**Tuning the lattice parameter a of ScAs (rock salt) by pressure**

At which pressure does ScAs (rock salt) reach a lattice parameter a of 5.340 Å, within 0.007 Å? We answer this with r2SCAN calculations in the unnamed plane-wave code. Runs can only be done at 0, 2, 4 and 8 GPa.

We start at 0 GPa and obtain 5.475 Å. It is known that pressure usually shortens the lattice parameters. As the current value is too high, the search moves to 4 GPa and obtains 5.402 Å. The linear estimate from the last two runs is about 7.4 GPa. At 8 GPa, the nearest setting available, the result is 5.339 Å. Since this falls within the tolerance, no further run is needed.